The aim is to identify, among 11 crystals that contain bromine, one with a band gap of 0.56 eV (within 0.08 eV), calculating candidates one after another with r2SCAN in VASP. Earlier calculations provide the formation energy of each candidate, as given in the table below.

<table>
<tr><th>candidate</th><th>structure</th><th>formation energy (eV/atom)</th></tr>
<tr><td>K2WBr5Cl</td><td>I4mm</td><td>−1.3077</td></tr>
<tr><td>SnPbBr2F2</td><td>P4mm</td><td>−1.7949</td></tr>
<tr><td>CsGeBr3</td><td>R3m</td><td>−1.3572</td></tr>
<tr><td>Sr3AsBr3</td><td>Pm-3m</td><td>−2.1920</td></tr>
<tr><td>Ca4CBr4</td><td>I4/mmm</td><td>−1.5513</td></tr>
<tr><td>LaBr3</td><td>P6_3/m</td><td>−2.4501</td></tr>
<tr><td>Mg2AsBr</td><td>R3m</td><td>−0.9234</td></tr>
<tr><td>Cs2TiI3Br3</td><td>R3m</td><td>−1.6806</td></tr>
<tr><td>CsGeI2Br</td><td>Pmmm</td><td>−1.1045</td></tr>
<tr><td>K2PdBr4</td><td>P4/mmm</td><td>−1.4536</td></tr>
<tr><td>ZnCd2Br4F2</td><td>P4/mmm</td><td>−1.4495</td></tr>
</table>

In earlier results for crystals that contain bromine, a higher formation energy usually came with a smaller band gap. Candidates were selected with this in mind.

First in line is K2PdBr4, yielding 1.40 eV. The value lies above the target. The search therefore moves to CsGeI2Br, whose formation energy of −1.1045 eV/atom is higher, and obtains 1.76 eV. Against the expectation from the formation energy, CsGeI2Br moves the result away from the target, showing that other factors matter as well. As the value is above the target, Mg2AsBr is chosen next for its higher formation energy of −0.9234 eV/atom, and it gives 0.52 eV. Hence this crystal is the one being looked for, and no further candidates need to be examined.